Biaxial strain in the (001) plane as a means of fixing the Debye temperature of Mg2Si (antifluorite)

For Mg2Si (antifluorite), the biaxial strain in the (001) plane is sought that gives a Debye temperature of 590.48 K, with a tolerance of 0.90 K. All runs use PBEsol in Quantum ESPRESSO. The available settings are limited to -2.4, -1.6, -0.8 and 0 %, and each run uses one of these.

An initial run at 0 % returns 572.30 K. Since the result at the extreme setting was already too low, the search continues on the one remaining side with −0.8 %, which gives 579.14 K. The last two runs, joined by a straight line, place the target at about −2.13 %. At −2.4 %, the nearest setting available, the result is 590.11 K. This meets the target of 590.48 K: at −2.4 % the result is 590.11 K, after three runs in all.